A target Young's modulus among crystals of space group Imm2

This workflow searches 11 crystals of space group Imm2 for one whose Young's modulus equals 498.3 GPa to within 20.0 GPa, calculating candidates one after another with PBEsol in the unnamed plane-wave code. The table below lists the formation energy of each candidate, as known from earlier calculations.

```
candidate   formation energy (eV/atom)
Ti2NbMoN2                        −1.06
Al5AsP3N                         −0.57
GaIn4As2P3                       −0.22
Nb2CO                            −1.19
Mg2Zn2CdS5                       −1.02
TaMoN2                           −0.94
Cd4HgTe4Se                       −0.35
Be4CdSe4S                        −0.76
Al5SbAs2P2                       −0.40
Si5Ge7Sn2                         0.05
TaNbN2                           −1.31
```

In earlier results for crystals of space group Imm2, crystals whose formation energy is higher mostly have a Young's modulus that is lower, which serves as a guide for the selection.

1. Starting the search, TaNbN2 is calculated first and gives 624.5 GPa.
2. This is too high, so the next candidate should have a higher formation energy. The choice is Mg2Zn2CdS5, whose formation energy is −1.02 eV/atom, and it gives 61.4 GPa.
3. Drawing a straight line through the two most recent results places the target near a formation energy of −1.25 eV/atom. The nearest remaining crystal is Nb2CO, at −1.19 eV/atom, which yields 495.3 GPa.

The result matches the target of 498.3 GPa within the tolerance, so the search stops with this crystal.